### Finding a crystal with a set density among crystals of space group P4/mmm

Among 8 crystals of space group P4/mmm, we looked for a density of 5.76 g/cm³ to within 0.10 g/cm³, calculating one candidate at a time with HSE06 in VASP 6.6.1.

The candidates and their already known mean atomic masses were as follows.

| candidate | mean atomic mass (u) |
|---|---|
| Sr2SO | 55.82 |
| Sr2SeO | 67.55 |
| CuAu | 130.26 |
| GaAlAs2 | 61.64 |
| GaAs | 72.32 |
| Mg2ZrSi2 | 39.20 |
| NaScTe2 | 80.79 |
| Li2ClF | 17.08 |

Among crystals of space group P4/mmm, a higher mean atomic mass had mostly gone with a higher density in earlier results, and we chose candidates accordingly. The search began with Sr2SeO. Its density was 4.49 g/cm³. The value was below the target. We moved to a higher mean atomic mass and took NaScTe2 (80.79 u), which gave 4.90 g/cm³. This was too low, so a crystal with a higher mean atomic mass came next: CuAu, whose mean atomic mass is 130.26 u. It gave 14.57 g/cm³. No crystal was found. The rule used for the search, together with the results up to that point, placed the required mean atomic mass between 80.79 u and 130.26 u. None of the remaining candidates had a value there. Of the crystals computed, NaScTe2 came closest, with 4.90 g/cm³.